Calculations with r2SCAN in GPAW were used to determine at which pressure the lattice parameter a of Al2AsP (R3m) comes to 3.92 Å, within 0.01 Å. Runs are available at 0, 1.5, 3 and 6 GPa and at no other settings, which means the setting in question can only be one of these.

The search begins at 0 GPa, where the result is 3.95 Å.

It is known that pressure usually shortens the lattice parameters. With the current value too high, this pointed the search toward 1.5 GPa, and the run there gave 3.92 Å. Since the value is within the tolerance, the search ends at this run, having used two runs in total.